Nb2W2Se7S (P3m1): the pressure is sought at which the mean nearest-neighbour distance equals 2.511 Å within 0.002 Å. Runs use r2SCAN+D3(BJ) in the unnamed plane-wave code. Runs are available only at 0, 2, 4 and 8 GPa.

First run, at 0 GPa: 2.542 Å. Current result: too high. Because pressure usually brings the atoms closer together, the search moves to 2 GPa. Result: 2.533 Å. By a linear estimate the target lies at about 6.9 GPa. The next run is at the nearest available setting, 8 GPa: 2.510 Å. This meets the target of 2.511 Å within tolerance, so no further runs are needed.